Using LDA in GPAW 26.7.0, we calculate the band gap of 11 films that contain magnesium one by one until one comes within 0.10 eV of 4.57 eV. Earlier calculations give the mean nearest-neighbour distance for each candidate:

```
candidate	crystal structure	film	mean nearest-neighbour distance (Å)
MgZn2S3(010)	Cm	11.5 Å	2.2820
YMgGa(10-10)	P-62m	18.5 Å	2.8217
MgZnF4(100)	Cmmm	6.5 Å	1.9217
MgS(10-10)	wurtzite	13.9 Å	2.3783
MgCdO2(001)	–	8 Å, Cd at the surface	2.0853
MgO(001)	rock salt	8.3 Å	2.0744
MgZnO2(001)	–	8 Å, Zn at the surface	2.0812
MgZnSe2(11-20)	R3m	6.1 Å	2.4006
Mg9CdHg2(111)	–	8 Å, Hg at the surface	3.0212
MgGeO3(11-20)	R-3	9.8 Å	1.8715
LiMg2Sn(010)	Cm	8.3 Å	2.8666
```

In earlier results for films that contain magnesium, the crystals with a smaller band gap were mostly the ones with a larger mean nearest-neighbour distance, so we use the mean nearest-neighbour distance to guide the search.

Starting with MgCdO2(001), we get 0.19 eV. That is too low, so we pick a crystal with a smaller mean nearest-neighbour distance next: MgZnF4(100), whose mean nearest-neighbour distance is 1.9217 Å. It gives 4.59 eV. This crystal meets the target of 4.57 eV within the tolerance, and the search ends.